This example asks at which biaxial strain in the (10-10) plane the maximum zone-centre phonon frequency without LO shift of Si (P6_3/mmc) equals 520.9 cm⁻¹, to within 0.6 cm⁻¹. We answer it by calculations in VASP with LAK. Calculations are available only at the following settings: -1, -0.5, 0, +0.5 and +1 %.

We start at −1 % and obtain 528.8 cm⁻¹. Since the first run already sat at one end of the range of settings and its value was too high, the remaining candidates all lie on one side of it. Of these, −0.5 % comes next, and it gives 525.0 cm⁻¹. A straight line through the last two runs reaches the target at about +0.04 %. The nearest available setting is 0 %, which gives 521.2 cm⁻¹. That is close enough to 520.9 cm⁻¹, and the search stops after three runs.